Which of 13 crystals of space group I-42d has a Young's modulus of 103.6 GPa, within 8.0 GPa? The Young's modulus is calculated for one candidate at a time with PBEsol in VASP. From earlier calculations, the mean nearest-neighbour distance values are as follows.

```
candidate  mean nearest-neighbour distance (Å)
TlAgSe2                                  2.619
Cd2TeSe                                  2.687
NaPN2                                    1.833
B2PN                                     1.705
ZnCdTe2                                  2.677
MgTiN2                                   1.963
MgSiN2                                   1.840
MgSnN2                                   2.080
NaSbN2                                   2.113
Mg2ZrO4                                  1.968
SrSiAs2                                  2.542
AlCuTe2                                  2.574
LiTlSe2                                  2.558
```

In earlier results for crystals of space group I-42d, the Young's modulus is mostly lower when the mean nearest-neighbour distance is larger. This is used to choose the next candidate.

Starting with ZnCdTe2 gives a Young's modulus of 48.9 GPa.

To bring the value up, SrSiAs2 is taken next, with a smaller mean nearest-neighbour distance of 2.542 Å. It gives 53.2 GPa.

The value is below the target, so NaSbN2 comes next. Its mean nearest-neighbour distance, 2.113 Å, is smaller, and its result is 81.7 GPa.

The straight line through the last two results reaches the target at a mean nearest-neighbour distance of about 1.783 Å, and NaPN2 (1.833 Å) is closest among those left. It gives 212.0 GPa.

A straight line through the last two results puts the target at a mean nearest-neighbour distance of about 2.066 Å. Of the remaining candidates, MgSnN2 comes nearest, with 2.080 Å. It gives 154.1 GPa.

The search ended without a match. The wanted crystal should have a mean nearest-neighbour distance between 2.080 Å and 2.113 Å. None of the untried candidates lies in this interval. Closest: NaSbN2, with 81.7 GPa.